Here we search 9 crystals of space group I-4 for a band gap of 2.514 eV, allowing 0.070 eV either way. Every calculation is a PBEsol run in SIESTA, made for one candidate before moving on.

For each candidate the volume per atom has been calculated before, and the values are listed in the table.

| candidate | volume per atom (Å³) |
|---|---|
| AlGaHgTe4 | 31.066 |
| Al4SeC2S | 16.023 |
| NaAgRe2O8 | 13.739 |
| VBS4 | 19.407 |
| AlGaAg2Te4 | 30.097 |
| Ga2CdTe4 | 31.231 |
| NaSrLiGeS4 | 21.762 |
| AgSiBO4 | 11.198 |
| CdCu2GeTe4 | 28.286 |

Earlier results for crystals of space group I-4 show that those with a larger volume per atom mostly have a smaller band gap. We use this to guide the choice. For the first candidate, NaAgRe2O8, we obtain a band gap of 2.346 eV. That is too low, so we turn to a crystal with a smaller volume per atom: AgSiBO4, whose volume per atom is 11.198 Å³. It gives 2.537 eV. This is the crystal we were looking for, so the search ends here.